# Setting the minimum direct gap of PbBr2 (Cmce) through the number of layers

Which number of layers brings the minimum direct gap of PbBr2 (Cmce) to 2.72 eV within 0.03 eV? rev-vdW-DF2 runs in Quantum ESPRESSO decide it. Runs are possible only at 1, 2, 3 and 4 layers.

Run 1, at 4 layers, gives 2.52 eV. Value too low at the extreme setting of the first run. That leaves settings on one side only. Next: 3 layers, giving 2.58 eV. Still short of the target. Continuing to 2 layers gives 2.70 eV. The target of 2.72 eV is met within tolerance, so the search stops here.